# CdTe (zinc blende): the thickness of a film with (110) faces at which a target electron affinity is reached

This page records a search for the thickness of a film with (110) faces that gives CdTe (zinc blende) an electron affinity of 3.644 eV, within 0.030 eV. All runs were made with revPBE+D3(BJ) in VASP. All structures had been relaxed beforehand, with PBE. Runs may be carried out at 4.7, 7, 9.4 and 11.7 Å, and at no other settings.

The search is started at 9.4 Å, where 3.762 eV results. This is too high, and with one run it is not yet known which way to go. A second run is made at 7 Å, giving 3.650 eV. The target of 3.644 eV is reached within the tolerance. No further settings were tried.